Calculations with MACE-MPA-0+D3(BJ) in MACE were used to find at which strain along [11-20] under uniaxial stress the volume per atom of CdSe (wurtzite) came to 29.138 Å³, within 0.020 Å³. At no setting other than -1.5, 0, +1.5 and +3 % was a run possible.

The first run, at 0 %, gave 28.963 Å³.

The result up to this point was too low. Because stretching a crystal usually gives it more volume, the setting was changed to +1.5 %. This gave 29.062 Å³.

A straight line through the last two runs reached the target at about +2.7 %. The nearest available setting, +3 %, gave 29.137 Å³.

The target of 29.138 Å³ was thereby met within the tolerance, and the search ended after three runs.